We look among 13 crystals of three elements for an elastic constant C11 of 262.56 GPa, within 20.00 GPa. The elastic constant C11 is computed for a single candidate at a time, using SevenNet-0 in SevenNet.

Earlier calculations supply one number per candidate: its mean nearest-neighbour distance. The table gives these numbers.

```
candidate  structure  mean nearest-neighbour distance (Å)
Hf6TiC7         R-3m                               2.2997
FeNi2Pt         R-3m                               2.5403
WMoN2          P-3m1                               2.1923
CdSnO3           R-3                               2.1164
NiPt2W        P4/mmm                               2.7322
NbPt6Mo        P-6m2                               2.7831
Li2CdSn      Heusler                               2.9212
Al5As4P          I-4                               2.4316
TiWC            P3m1                               2.1100
VWC2           P-6m2                               2.1474
Ca2ZnO3        P-6m2                               2.2312
La5YO9          P3m1                               2.4046
Cs3PBr6        Fm-3m                               2.9675
```

Earlier results for crystals of three elements show a pattern. Those with a larger mean nearest-neighbour distance mostly have a lower elastic constant C11. This guides the choice of the next candidate.

First up is WMoN2, with an elastic constant C11 of 569.24 GPa.

That is too high. So the next crystal should have a larger mean nearest-neighbour distance. We pick NbPt6Mo, with 2.7831 Å. It gives 304.56 GPa.

A straight line through the last two results puts the target at a mean nearest-neighbour distance of about 2.8768 Å. Of the crystals left, Li2CdSn comes closest, at 2.9212 Å. It gives 29.56 GPa.

The search ends here without a match. Going by the results so far and the rule behind the search, the wanted crystal should have a mean nearest-neighbour distance between 2.7831 Å and 2.9212 Å. None of the untried candidates falls in that range. The closest result came from NbPt6Mo, at 304.56 GPa.